Finding the biaxial strain in the (001) plane at which ScAlN2 (P4/nmm) reaches a target density

The question addressed here is which biaxial strain in the (001) plane brings the density of ScAlN2 (P4/nmm) to 4.16 g/cm³, to within 0.01 g/cm³, and it is answered by a series of PBEsol calculations with Quantum ESPRESSO. Runs are available at 0, +0.8, +1.6 and +2.4 % and at no other setting.

We begin at 0 %, where the calculation yields 4.20 g/cm³.
As the current result is too high and stretching a crystal usually lowers its density, the search continues on the side this indicates, with +1.6 %. That run gives 4.11 g/cm³.
A straight line through the last two runs reaches the target at about +0.71 %. The nearest available setting is +0.8 %, and there the calculation gives 4.16 g/cm³.
The result therefore agrees with the target of 4.16 g/cm³ within the tolerance, and no further runs are needed.